Which of these 10 crystals of space group C2/m reaches a formation energy of −1.04 eV/atom, within 0.10 eV/atom? We find out by running vdW-DF-cx in SIESTA 5.4.2 on one candidate after another. The table below gives the mean atomic mass of each candidate, which is known beforehand.

\begin{tabular}{lr}
\hline
candidate & mean atomic mass (u) \\
\hline
Y2O3 & 45.16 \\
ScInO3 & 41.55 \\
Sc5In2N7 & 39.46 \\
Hg2Pb3Se5 & 141.76 \\
TaNO & 70.32 \\
Hf4CN3 & 96.00 \\
Hg2Pb3Te5 & 166.08 \\
Hg2Pb3S5 & 118.31 \\
Li5In3O4 & 36.93 \\
HgPSe3 & 93.70 \\
\hline
\end{tabular}

Earlier results give a guide for crystals of space group C2/m: when the mean atomic mass is higher, the formation energy is mostly higher as well.

Starting with TaNO, we get −2.23 eV/atom. Since the result is below the target, we pick Hf4CN3, with a higher mean atomic mass of 96.00 u. Result: −1.93 eV/atom. Too low, so we move to a higher mean atomic mass and try Hg2Pb3Se5 (141.76 u), which gives −0.45 eV/atom. Drawing a straight line through the two latest results, we expect the target near a mean atomic mass of 123.52 u. We take Hg2Pb3S5 (118.31 u) and get −0.57 eV/atom. Let's close this search. Our rule and the runs so far tell us the right crystal should sit between 96.00 u and 118.31 u in mean atomic mass. There is no remaining candidate in that interval. Of everything we computed, Hg2Pb3S5 came closest, with −0.57 eV/atom.